### Tuning the strain normal to the plane of Al4SbAs3 (R3m) by biaxial strain in the (0001) plane

Search over biaxial strain in the (0001) plane for Al4SbAs3 (R3m). Goal: strain normal to the plane = 0.80 % within 0.10 %. Runs: PBE, Quantum ESPRESSO. Runs are available only at -2, -1, +1 and +2 %.

Initial setting +2 %, result -0.93 %. Because a crystal that is stretched in a plane usually gets thinner across it, a value that is too low calls for a step toward -1 %. Run at -1 %: 0.49 %. Estimate by straight line: -1.7 %. Next run at -2 %: 1.00 %. Search ends without a match. The target, 0.80 %, falls between the results for the adjacent settings -2 % and -1 %, and both miss the tolerance. -2 % comes closest with 1.00 %. A straight line between them crosses the target near -1.6 %.